This section determines, by PBEsol calculations in VASP, the share of Se replaced by S that brings the volume per atom of SnSe (rock salt) to 24.241 Å³ with a tolerance of 0.100 Å³. Calculations can be run only at the following settings: 0, 25, 50, 75 and 100 %.

The search begins at 25 %, where the value is 25.588 Å³. That is too high, but which way to go is not yet known from one run. A trial at 75 % gives 24.292 Å³. This is within tolerance of the target, so the search ends here.